# Finding the biaxial strain in the (0001) plane at which Hg6TeSe3S2 (P3m1) reaches a target in-plane stress

The aim is to find the biaxial strain in the (0001) plane at which Hg6TeSe3S2 (P3m1) has an in-plane stress of −1.788 GPa, to within 0.200 GPa. I use Stillinger-Weber in LAMMPS 22 Jul 2025. I can run calculations only at the following settings: -2, -1, +1 and +2 %.

At −1 %, the result is −0.848 GPa.

Result so far: too high. It is known that more stretching needs more tensile stress, which points to −2 %. That run gives −1.734 GPa.

This result lies within the tolerance of the target, and I stop after two runs.